The question is which of 12 crystals of space group Fm-3m that contain oxygen has a lattice parameter a of 8.2529 Å, within 0.0200 Å. The lattice parameter a is calculated with PBEsol in Quantum ESPRESSO, one candidate at a time. For all candidates, the mean atomic mass is available beforehand:

```
candidate  mean atomic mass (u)
ZrHfPb2O6                    78
Sr2TiSnO6                    44
YScAl2O6                     28
La2ScInO6                    53
MgZn7O8                      38
La2TiFeO6                    48
CsRbSb2O6                    56
Ba2FeWO6                     61
La2AlBiO6                    61
Sr2AlBiO6                    51
KLaTi2O6                     37
ScTaGe2O6                    47
```

Earlier results show a trend among crystals of space group Fm-3m that contain oxygen: the mean atomic mass and the lattice parameter a mostly rise together, so a higher mean atomic mass points to a larger lattice parameter a. The candidates are chosen accordingly. The first candidate is ScTaGe2O6, with a lattice parameter a of 7.9702 Å. With the result below the target, the search moves to a higher mean atomic mass and takes Ba2FeWO6 (61 u), which gives 8.0590 Å. Since the result falls short of the target, the next choice is ZrHfPb2O6, whose mean atomic mass of 78 u is higher. It yields 8.2576 Å. With this result the crystal sought is found, and no further candidates are examined.